# The mean nearest-neighbour distance of HfN (NiAs type) as a function of strain along [0001] under uniaxial stress: locating a target value

The question is at which strain along [0001] under uniaxial stress the mean nearest-neighbour distance of HfN (NiAs type) reaches 2.264 Å, within 0.001 Å. We answer it with PBE calculations in VASP 6.6.1. No settings other than -1.2, 0, +1.2 and +2.4 % can be used for a run.

At 0 %, the first calculation gives 2.271 Å. Known from physics: stretching a crystal usually moves its atoms apart. With the current value too high, the search moves to -1.2 % and obtains 2.264 Å. The target is reached within the tolerance after two runs, and the search is complete.